Which pressure gives BN (zinc blende) the mean nearest-neighbour distance we want

For BN (zinc blende), I searched for the pressure that gives a mean nearest-neighbour distance of 1.559 Å, within 0.001 Å. The runs used PBEsol in Quantum ESPRESSO. The runs are limited to 0, 2, 4, 6 and 8 GPa.

The first run, at 0 GPa, gives 1.562 Å. The current value is too high. The relevant fact here is that pressure usually brings the atoms closer together. Following it, the next setting is 4 GPa. That run gives 1.557 Å. The linear estimate from the last two runs is about 2.4 GPa. I used 2 GPa, the closest setting, and got 1.559 Å. This is close enough to 1.559 Å. The search ends after three runs.